We seek, among 11 crystals of space group P-62m, a crystal whose formation energy is -0.69 eV/atom, to within 0.05 eV/atom. Candidates are calculated one after another with PBE in SIESTA 5.4.2. Previous calculations supply the mean nearest-neighbour distance for all candidates. They are listed below.

```
candidate  mean nearest-neighbour distance (Å)
Zr3Cu4Pb2                                2.616
Ga6Si2B                                  2.616
NaO                                      1.970
TiO                                      2.024
Mg10CdPb                                 3.152
NbV2N3                                   1.971
LiMg10Pb                                 3.165
Ti6Si2B                                  2.506
Ta6Si2B                                  2.559
NaS                                      2.539
Li6Si2B                                  2.503
```

Among crystals of space group P-62m, a larger mean nearest-neighbour distance has mostly gone with a higher formation energy in earlier results. The search uses this to choose among the candidates.

1. The first candidate is Mg10CdPb. Its formation energy comes out as -0.04 eV/atom.
2. The value lies above the target. A smaller mean nearest-neighbour distance is called for, and Zr3Cu4Pb2, at 2.616 Å, gives -0.05 eV/atom.
3. Too high a result points to a crystal with a smaller mean nearest-neighbour distance. The choice is Ti6Si2B, with 2.506 Å. It yields -0.68 eV/atom.

This lies within the tolerance. This crystal is the one that was sought.